At what number of layers is the effective hole mass of ZnCd3Se4 (I-42m) equal to 0.264 mₑ, within 0.020 mₑ? PBE+D3(BJ) calculations in VASP 6.6.1 give the answer. The search is limited to 1, 2, 3 and 5 layers, as runs at other settings are not possible.

A run at 2 layers yields 0.556 mₑ.
Too high. One point gives no direction, so the next run is at 3 layers, with 0.406 mₑ.
The last step went the right way but not far enough. At 5 layers, further on, the result is 0.273 mₑ.
Close enough to the target. Search finished after three runs.